I am looking for a crystal among 10 crystals of three elements whose effective hole mass is 0.99 mₑ, give or take 0.05 mₑ. Each candidate is calculated separately with RPBE in Quantum ESPRESSO 7.5. Structural relaxation was done separately, with PBE, before the calculations reported here.

The table below lists the minimum direct gap of each candidate from earlier calculations.

```
candidate         minimum direct gap (eV)
ScTaO4 (P2_1/c)                     3.800
Ga3AlN4 (Pm)                        2.327
Ga3InP4 (R3m)                       0.992
Al3InAs4 (P-43m)                    1.208
Si5GeN8 (Pm)                        4.189
Al2SbAs (R3m)                       0.445
ScInN2 (R-3m)                       2.386
InPS4 (I-4)                         2.525
TiSiC2 (R3m)                        1.425
Al2AsP (R3m)                        2.173
```

Among crystals of three elements, a larger minimum direct gap has mostly gone with a larger effective hole mass in earlier results, so I chose the next candidate on that basis.

The first candidate is Ga3AlN4, with an effective hole mass of 0.58 mₑ. That is too low, so the next candidate should have a larger minimum direct gap. I chose ScTaO4, whose minimum direct gap is 3.800 eV. It gives 1.46 mₑ. Since the result is above the target, I picked a crystal with a smaller minimum direct gap: InPS4, at 2.525 eV. It gives 0.98 mₑ. That matches the target of 0.99 mₑ, and the search ends after three runs.